This page records a search among 8 crystals that contain sulfur for a band gap of 1.37 eV (tolerance 0.05 eV). Each candidate was calculated individually with N12-SX as implemented in VASP. Before these calculations, all structures were relaxed with r2SCAN+D3(BJ). For every candidate, the mean atomic mass is known beforehand and given below.

```
candidate,structure,mean atomic mass (u)
PtS2,CdI2 type,86.4
SiS2,CdI2 type,30.7
HfS2,Fd-3m,80.9
PtSeS,P3m1,102.0
HfS2,CdI2 type,80.9
HfS2,R-3m,80.9
SnS2,R-3m,60.9
Pt2SeS3,P-3m1,94.2
```

The selection is guided by earlier results for crystals that contain sulfur: in these, a higher mean atomic mass mostly goes with a smaller band gap.

Starting with PtSeS, the result is 0.80 eV. As the result falls short of the target, the search moves to a lower mean atomic mass. The next candidate, HfS2 (CdI2 type) (80.9 u), yields 1.92 eV. Linear estimate from the last two results: a mean atomic mass of about 91.3 u. The closest remaining candidate is Pt2SeS3, at 94.2 u. It gives 1.19 eV. The last two results define a straight line. It reaches the target at a mean atomic mass of about 90.9 u. Among those left, PtS2 is closest, at 86.4 u, and gives 1.51 eV. The search ends here without a match. Going by the results so far and the rule that guided the search, the wanted crystal should have a mean atomic mass between 86.4 u and 94.2 u, but none of the untried candidates falls in that range. The closest result was that of PtS2, at 1.51 eV.